The aim is to find the biaxial strain in the (001) plane at which the effective hole mass of HfTi3O8 (P2) reaches 1.767 mₑ, within 0.030 mₑ. Calculations with PBE in CP2K answer this. Before these calculations, all structures had been relaxed with r2SCAN. The set of possible settings was limited to 0, +1, +2 and +3 %.

At 0 %, the calculation yields 2.274 mₑ. Since the first setting lies at one end of the range, a result that is too high leaves only one side open. The search moves to +2 %. This run gives 1.865 mₑ. The last step went the right way but not far enough. The next run is at +3 %, further on. It gives 1.765 mₑ. The result is within the tolerance. No further runs are needed. The exact target of 1.767 mₑ would lie at roughly +2.98 %, by interpolation between the runs.